**A target Young's modulus among crystals that contain lithium**

We have 13 crystals that contain lithium and want the one whose Young's modulus is 118.8 GPa, within 4.0 GPa. Each candidate gets its own PBEsol calculation in GPAW, one after another. Here is the volume per atom for each candidate, taken from earlier calculations:

| candidate | volume per atom (Å³) |
|---|---|
| Li5Al4 (P-3m1) | 15.930 |
| Li3NbTe4 (P-43m) | 34.725 |
| LiGa2Co (Heusler) | 12.334 |
| Li6IBrCl4 (Cmmm) | 18.838 |
| KLi2Sb (Heusler) | 22.587 |
| LiGaS2 (P3m1) | 20.038 |
| Li4Zn4AsP3 (P-43m) | 15.718 |
| Li6SbAs (P4/mmm) | 15.778 |
| LiCrPBr (P3m1) | 17.468 |
| LiIn2AgTe4 (I-4) | 32.526 |
| LiGa2Ir (Heusler) | 13.723 |
| SrLi2GeS4 (I-42m) | 20.538 |
| Li2CdSiS4 (I-42m) | 20.286 |

So, going by earlier results for crystals that contain lithium, a larger volume per atom mostly means a lower Young's modulus, and that is how the candidate is chosen. The first candidate is LiGa2Co, with a Young's modulus of 152.2 GPa. We're above the target, so we pick LiCrPBr, whose volume per atom of 17.468 Å³ is larger. That gives 75.4 GPa. Following a straight line through the last two results lands at a volume per atom near 14.567 Å³. LiGa2Ir, at 13.723 Å³, is the nearest remaining match, and it gives 121.1 GPa. So this is the crystal we were looking for.